The aim is the share of Cd replaced by Mg that brings the lattice parameter a of CdO (rock salt) to 4.3837 Å within 0.0200 Å. The calculations use PBEsol in VASP. Calculations are available only at 0, 25, 50, 75 and 100 %.

At 50 %, the first calculation yields 4.5263 Å.

With the value too high and only one point available, the direction is unclear. A second run at 25 % gives 4.6265 Å.

A straight line through the last two runs reaches the target at about 86 %. The nearest available setting, 75 %, gives 4.3955 Å.

The value of 4.3955 Å at 75 % meets the target. In total, three runs were needed.